Among 13 films with (11-20) faces, I searched for an electron affinity of 4.94 eV within 0.05 eV, running HSEsol in VASP 6.6.1 for one candidate at a time. Geometries come from an earlier relaxation with r2SCAN.

For reference, here is the band gap of every candidate, taken from earlier calculations:

| candidate | crystal structure | film | band gap (eV) |
|---|---|---|---|
| B3SbAs2(11-20) | P3m1 | 7.0 Å | 1.05 |
| InCdSbS(11-20) | R3m | 4.4 Å | 2.59 |
| AlGa4P5(11-20) | R3m | 7.7 Å | 1.90 |
| AlInAs2(11-20) | P3m1 | 6.2 Å | 1.54 |
| Al3In2P5(11-20) | R3m | 8.0 Å | 2.04 |
| Si3Sn(11-20) | P3m1 | 6.0 Å, H-capped | 2.68 |
| MgZnO2(11-20) | R-3m | 7.5 Å | 2.25 |
| Cd2HgTeS2(11-20) | P3m1 | 6.4 Å | 2.06 |
| MgZn4S5(11-20) | R3m | 7.8 Å | 3.80 |
| AlGeP(11-20) | P3m1 | 7.8 Å | 1.02 |
| RbPb2AsBr2(11-20) | P-6m2 | 6.4 Å | 1.07 |
| Ga2AsP(11-20) | R3m | 7.8 Å | 1.74 |
| Al3As2P(11-20) | P3m1 | 6.0 Å | 1.00 |

Among films with (11-20) faces, a larger band gap has mostly gone with a smaller electron affinity in earlier results, so the search uses that. First candidate: AlInAs2(11-20), with an electron affinity of 4.25 eV. That is below target. Next is Al3As2P(11-20), with a smaller band gap of 1.00 eV. Result: 4.92 eV. That is close enough to 4.94 eV to be within the tolerance, so this crystal is the one sought.